ZnO (wurtzite): which biaxial strain in the (11-20) plane gives a density of 5.354 g/cm³, to within 0.020 g/cm³? Calculations with PBE in VASP should answer this. Possible settings for the runs: -3, -1.5, 0, +1.5 and +3 % only.

First run at 0 %: 5.444 g/cm³. The result is too high, and stretching a crystal usually lowers its density. Moved to +1.5 % accordingly, which gives 5.367 g/cm³. That meets the target of 5.354 g/cm³ within tolerance. No further runs needed.